Among 12 crystals that contain gallium, the aim was to find one with an effective electron mass of 0.240 mₑ, within 0.020 mₑ. Each candidate was calculated separately with LDA in FLEUR MaX-R8.1. The crystal structures used here had been relaxed beforehand with PBE.

For each candidate, the band gap was known from earlier calculations. The values were as follows.

```
candidate     structure  band gap (eV)
Ga2O3              R-3c           2.27
GaN         zinc blende           1.55
YGa2N3            P-3m1           0.98
Lu2AlGaO6            R3           3.92
LaYGa2O6         P4/mmm           2.94
ScGa2N3          P6_3mc           2.07
AlGaAg2Te4          I-4           0.37
GaB3P4            P-43m           0.35
YGaO3              R-3c           3.62
ScGaO3              R32           3.54
AlGa2N3           P-3m1           1.26
La2AlGaO6           R-3           4.26
```

For crystals that contain gallium, earlier results had shown that a larger band gap mostly went with a larger effective electron mass. The next candidate was chosen with this in mind.

I started with La2AlGaO6, which gave 1.950 mₑ.

Since the result was above the target, I moved to a smaller band gap and took GaB3P4 (0.35 eV). This gave 0.234 mₑ.

This crystal was therefore the one sought, found after two runs.